Let's find which of 10 crystals that contain hafnium reaches a density of 11.327 g/cm³, within 0.200 g/cm³. The density of each candidate comes from PBEsol in VASP 6.6.1, one at a time.

Here's the mean atomic mass of each candidate, known before we start.

| candidate | mean atomic mass (u) |
|---|---|
| Zr3HfNbC3N2 (Imm2) | 61 |
| Zr2HfSnO8 (Amm2) | 51 |
| HfGeSn2O8 (I-4m2) | 51 |
| HfSi2GeO8 (P2) | 36 |
| HfTiNbWN4 (P2/m) | 70 |
| Sr2HfTiO6 (P4/mbm) | 50 |
| HfCdO3 (Pnma) | 68 |
| HfTiTa2O8 (Cmm2) | 60 |
| Hf4Ni4SiPb3 (P-43m) | 133 |
| HfTiAl4C5 (R3m) | 36 |

We can lean on what is known for crystals that contain hafnium. There, those with a higher mean atomic mass have mostly shown a higher density, and this guides the choice. So we try Hf4Ni4SiPb3 first, and the density is 12.156 g/cm³. Since that's too high, we look for a lower mean atomic mass. For HfTiNbWN4 the mean atomic mass is 70 u, and the result is 11.281 g/cm³. So this crystal is the match, and the search ends after two runs.